Which of 10 crystals that contain tin has an effective electron mass of 0.342 mₑ, within 0.010 mₑ? To answer this, we calculated the effective electron mass of the candidates one at a time, with PBEsol+U in VASP. The table below lists the minimum direct gap of the candidates, taken from calculations carried out earlier.

```
candidate             minimum direct gap (eV)
GeSn3O8 (P2/m)                            0.8
Cd3SnSe2S2 (P3m1)                         0.9
TiSnPb2O6 (I4mm)                          2.6
TiSnPb2O6 (Pm)                            2.3
Ba2TiSnO6 (P4/mmm)                        2.3
TiSnPb2O6 (Fm-3m)                         2.6
HfSi2SnO8 (Immm)                          2.5
ZnSnAsP (I2_12_12_1)                      0.5
SnSiO4 (F-43m)                            3.0
Mg3Sn2O5 (I4/mmm)                         1.2
```

Within crystals that contain tin, earlier results show the minimum direct gap and the effective electron mass rising together for the most part, with a larger minimum direct gap mostly meaning a larger effective electron mass, and this informed the order of the search.

The search opened with SnSiO4, which gave 0.486 mₑ. With the value above the target, we moved to Ba2TiSnO6, whose minimum direct gap of 2.3 eV is smaller, and found 0.308 mₑ. The result was too low. We therefore chose a candidate with a larger minimum direct gap, HfSi2SnO8 with 2.5 eV, and obtained 0.345 mₑ. That matches the target of 0.342 mₑ, and the search was complete.